The pressure at which the change in volume per atom of MnBi (NiAs type) attains -7.58 %, to within 0.30 %, is to be determined. For this purpose, calculations are carried out with PBEsol using VASP. The settings open to calculation are restricted to 1.5, 3, 4.5 and 6 GPa.

The first run, at 4.5 GPa, gives -6.03 %. This exceeds the target, but one run alone does not reveal how the value responds to the setting. A second run at 1.5 GPa gives -2.19 %.

From a straight line through the two most recent results, the target is expected at about 5.7 GPa. At 6 GPa, the closest setting available, -7.57 % is obtained. Since this falls within the tolerance, the search is complete, three runs having been made.